Biaxial strain in the (0001) plane required for a target density in Pt3Te2Se4 (P3m1)

At which biaxial strain in the (0001) plane does the density of Pt3Te2Se4 (P3m1) reach 9.73 g/cm³, within 0.01 g/cm³? Calculations with rev-vdW-DF2 in VASP answer this. The available settings are limited to -2, -1, 0, +1 and +2 %.

At -2 %, the first result is 9.82 g/cm³. So far the value was too high. The next setting, 0 %, lies on the side indicated by the fact that stretching a crystal usually lowers its density. Its result was 9.73 g/cm³. After two runs, the setting 0 % gives 9.73 g/cm³, which meets the target of 9.73 g/cm³.